Among 8 crystals that contain lithium, I look for one whose Fermi velocity is 6.35 ×10⁵ m/s within 0.10 ×10⁵ m/s. Each candidate gets its own PBE+SOC calculation in Elk 10.4.9. For the structures, I used the result of a relaxation with PBEsol done before these runs. For every candidate, the mean atomic mass is known in advance and given below.

```
candidate          mean atomic mass (u)
Li3Ag (Fm-3m)                      32.2
Li3Cd (Fm-3m)                      33.3
Li3Zn (Fm-3m)                      21.5
Li3Au (Fm-3m)                      54.4
LiY2Ru (Heusler)                   71.5
LiGa2Ru (Heusler)                  61.9
LiRuPb2 (Heusler)                 130.6
LiCu2 (P6/mmm)                     44.7
```

For crystals that contain lithium, earlier results link a higher mean atomic mass to a lower value of Fermi velocity in most cases. I pick candidates with this in mind.

For Li3Au, the first candidate, the Fermi velocity comes out as 7.16 ×10⁵ m/s. Above the target. A crystal with a higher mean atomic mass comes next, LiY2Ru with 71.5 u, giving 4.48 ×10⁵ m/s. Linear estimate from the last two runs: a mean atomic mass of about 59.6 u. Of those left, LiGa2Ru (61.9 u) is nearest and gives 7.06 ×10⁵ m/s. No untried candidate has a mean atomic mass in the window from 61.9 u to 71.5 u, which is where the results and the search rule point. I therefore end the search after three runs. The nearest value came from LiGa2Ru: 7.06 ×10⁵ m/s.